# Finding a crystal with a given lattice parameter a among crystals with the half-Heusler structure

Which of 12 crystals with the half-Heusler structure has a lattice parameter a of 6.79 Å, within 0.04 Å? The lattice parameter a is calculated for one candidate at a time with PBEsol in VASP.

The table below lists the mean atomic mass of each candidate, which is already known.

| candidate | mean atomic mass (u) |
|---|---|
| TiRhSb | 90.85 |
| BaSrSn | 114.55 |
| InAuBi | 173.59 |
| LiAgS | 48.96 |
| YPtBi | 164.32 |
| InNiSb | 98.42 |
| LiTbIn | 93.56 |
| NiSiAs | 53.90 |
| NbPtSi | 105.36 |
| HfCoAs | 104.12 |
| PdMoSi | 76.82 |
| NbRhSn | 104.84 |

Among crystals with the half-Heusler structure, a higher mean atomic mass mostly goes with a larger lattice parameter a, as earlier results show. We use this to choose among the candidates. Starting with NbPtSi, we obtain 5.94 Å. The value is short of the target, so a crystal with a higher mean atomic mass comes next. For InAuBi, with 173.59 u, the result is 6.78 Å. This result is within the tolerance, so this is the crystal being sought.